Which strain along [100] under uniaxial stress gives Cd2Ge2AsP3 (C2) a minimum direct gap of 1.353 eV, within 0.004 eV? Runs with DD-r2SCANH in the unnamed plane-wave code settle it. The calculations use structures relaxed previously with HSE06. No setting other than -2, -1, 0, +1 and +2 % can be run.

We start at +1 % and obtain 1.325 eV.

The value is too low, and with only one run the direction is open, so a second run is made at +2 %. Result: 1.286 eV.

A straight line through the last two runs reaches the target near +0.3 %. The nearest available setting is 0 %, which gives 1.353 eV.

That meets the target 1.353 eV within the tolerance. Search complete after three runs.